# Target ionisation energy search across films with (010) faces

We search 9 films with (010) faces for one with an ionisation energy of 4.5 eV, give or take 0.1 eV, running HSE06@PBE in GPAW 26.7.0 for one candidate at a time. Before these calculations, another method, PBE, relaxes the crystal structures.

For each candidate, the band gap is already known from earlier calculations. The table collects these values.

| candidate | crystal structure | film | band gap (eV) |
|---|---|---|---|
| SnS(010) | Pnma | 4.0 Å | 1.84 |
| Ta2O5(010) | Pmmn | 19.7 Å | 2.90 |
| SiGe5(010) | Imm2 | 6.1 Å, H-capped | 1.88 |
| HfO2(010) | P2_1/c | 5.2 Å | 3.46 |
| Si7Ge(010) | Cmm2 | 9.5 Å, H-capped | 1.31 |
| Cd4Se3S(010) | Cm | 6.5 Å | 2.54 |
| Si2Ge3Sn(010) | Imm2 | 18.4 Å, H-capped | 0.95 |
| NaAlO2(010) | Pna2_1 | 10.6 Å | 4.63 |
| Ga4As3P(010) | Cm | 8.0 Å | 1.74 |

Within films with (010) faces, earlier results show that a larger band gap mostly means a higher ionisation energy. The search relies on this rule for these crystals only.

Si7Ge(010) goes first, with an ionisation energy of 4.9 eV. Above target, so a smaller band gap is next: Si2Ge3Sn(010) (0.95 eV) gives 4.5 eV. The result meets the target of 4.5 eV, so this crystal is the answer.